This search asks which uniaxial strain along z gives AlRu (CsCl type) a volume per atom of 13.54 Å³, to within 0.02 Å³. Each step is an r2SCAN calculation in the unnamed code. Only the settings 0, +0.5, +1, +1.5, +2, +2.5 and +3 % are available for calculation.

We start at 0 % and obtain 13.27 Å³.

So far the result is too low, and physics points the way: stretching a crystal usually gives it more volume. The search therefore tries +1.5 % and obtains 13.47 Å³.

A straight line through the last two runs reaches the target at about +2.02 %. The nearest available setting is +2 %, and it gives 13.54 Å³.

This one is within the tolerance, and the search finishes.